Which of 11 point defects in crystals that contain molybdenum has a defect formation energy of 5.766 eV, within 0.300 eV? We calculated the defect formation energy with PBE+D3(BJ) in GPAW 26.7.0, one candidate at a time. We list below the outward shift of the neighbours of each candidate. The values come from earlier calculations.

| candidate | crystal structure | defect | mean outward shift of neighbours (Å) |
|---|---|---|---|
| Mo4TeSe7 | Pm | Se vacancy (site 5 of 7), cell of 23 atoms | −0.043 |
| WMo3Se5S3 | P3m1 | S vacancy (site 3 of 3), cell of 35 atoms | 0.009 |
| TaMoSe2S2 | P3m1 | S-on-Se antisite (next to 3 Ta), cell of 24 atoms | −0.028 |
| W3MoSeS7 | P3m1 | Se vacancy, cell of 47 atoms | −0.049 |
| WMoSeS3 | P3m1 | W vacancy (site 1 of 2), cell of 35 atoms | 0.031 |
| MoSeS | P-6m2 | Mo vacancy (next to 6 S), cell of 23 atoms | 0.013 |
| MoS2 | P6_3/mmc | Mo vacancy, +2.4% biaxial strain in the (0001) plane, cell of 23 atoms | 0.020 |
| Ta2Mo2Se7S | P3m1 | Mo vacancy (site 1 of 2), cell of 35 atoms | 0.007 |
| WMo3Se3S5 | P3m1 | S-on-Se antisite (site 2 of 3), cell of 36 atoms | −0.031 |
| W3MoSe4S4 | Pm | Se vacancy (site 1 of 4), cell of 23 atoms | −0.049 |
| NbMoSe2S2 | P-6m2 | Nb vacancy, cell of 23 atoms | 0.046 |

Earlier results for point defects in crystals that contain molybdenum show that those with a larger outward shift of the neighbours mostly have a higher defect formation energy. We used this to guide the choice.

For the Mo vacancy in MoS2, the first candidate, the defect formation energy is 6.825 eV. To lower the result, we chose the Mo vacancy in Ta2Mo2Se7S, whose outward shift of the neighbours is smaller (0.007 Å). This gives 5.482 eV. It is therefore the crystal we were looking for. The search took two runs.